The question here is at which biaxial strain in the (001) plane the mean nearest-neighbour distance of BaTiGe (P4/nmm) reaches 2.890 Å, within 0.002 Å. I answered it with r2SCAN calculations in VASP 6.6.1. I could run the calculations only at the following settings: -1.6, -0.8, 0, +0.8 and +1.6 %.

My first calculation was made at +0.8 % and gave 2.906 Å. The last result was too high, and because stretching a crystal usually moves its atoms apart, the following run used 0 %. It returned 2.897 Å. A straight line through the last two runs reaches the target at about −0.62 %. The nearest available setting is −0.8 %, and it gave 2.889 Å. This is within the tolerance, so the search ended there after three runs.